**Finding a crystal of the required formation energy among crystals that contain strontium**

We are looking for a crystal with a formation energy of -0.5338 eV/atom, give or take 0.1000 eV/atom, among 12 crystals that contain strontium. Each candidate is calculated in turn with SevenNet-l3i5, using SevenNet 0.13.0. The table below gives the volume per atom of every candidate, taken from earlier calculations.

```
candidate	volume per atom (Å³)
Ba2SrNb3O9 (P4/mmm)	14.1
Sr2NbBiO6 (Pmm2)	17.6
Ba2SrTi3O9 (P4/mmm)	12.8
Sr2Cd5Co5 (P-6m2)	20.4
SrAuSi3 (I4mm)	19.7
SrZrO3 (I4/mcm)	14.4
Sr2CaSn3O9 (P4/mmm)	13.7
Sr2ZrSnO6 (Fm-3m)	14.3
SrHfO3 (Pnma)	13.9
SrFe2As2 (I4/mmm)	18.3
Sr2SiO4 (I4/mmm)	12.4
SrTi2SnO6 (P4mm)	13.6
```

Among crystals that contain strontium, a larger volume per atom has mostly gone with a higher formation energy in earlier results. The search uses this as a guide.

1. The calculation for SrHfO3, the first candidate, gives -3.3992 eV/atom.
2. Since that is too low, Sr2Cd5Co5 is run next for its larger volume per atom (20.4 Å³). It gives 0.0692 eV/atom.
3. By a linear estimate the target sits at a volume per atom of about 19.3 Å³, so the next candidate is SrAuSi3, with 19.7 Å³, the nearest of those left. Result: -0.3589 eV/atom.
4. Since that is too high, SrFe2As2 is run next for its smaller volume per atom (18.3 Å³). It gives -0.5802 eV/atom.

This crystal is the one sought, and the search ends.